Among 12 crystals that contain lithium, a crystal with a band gap of 4.317 eV (tolerance 0.200 eV) is sought. Each candidate is calculated separately with LDA in VASP 6.6.1.

The mean atomic mass of each candidate is already known and is listed below.

\begin{tabular}{lrr}
\hline
candidate & structure & mean atomic mass (u) \\
\hline
LiH & rock salt & 4.0 \\
Li2SiGeO5 & Cc & 21.6 \\
Li7TaO6 & R3 & 23.3 \\
Li8SiGeO8 & Amm2 & 15.8 \\
LiIn2Ru & Heusler & 84.4 \\
Li2BiCl5 & I4/m & 50.0 \\
LiO & P6\_3/mmc & 11.5 \\
LiY3TeSeS3 & P-6 & 64.0 \\
LiAg3 & Cmmm & 82.6 \\
LiGaAuPt & F-43m & 117.2 \\
LiF & wurtzite & 13.0 \\
Li6Zn2Pd6GeSn & Fmm2 & 62.6 \\
\hline
\end{tabular}

Selection rule, valid for crystals that contain lithium: a higher mean atomic mass mostly indicates a smaller band gap, according to earlier results. For LiGaAuPt, the first crystal calculated, the band gap comes out as 0.000 eV. Below target. Selecting a lower mean atomic mass: Li2BiCl5, mean atomic mass 50.0 u, result 2.096 eV. Since the value falls short of the target, the search moves to a lower mean atomic mass. Li8SiGeO8, at 15.8 u, gives 4.608 eV. Joining the last two results by a straight line gives a mean atomic mass of about 19.8 u for the target. The closest candidate left is Li2SiGeO5, at 21.6 u, which yields 4.220 eV. The result agrees with the target of 4.317 eV within the tolerance. This crystal is therefore the one sought, found after four runs.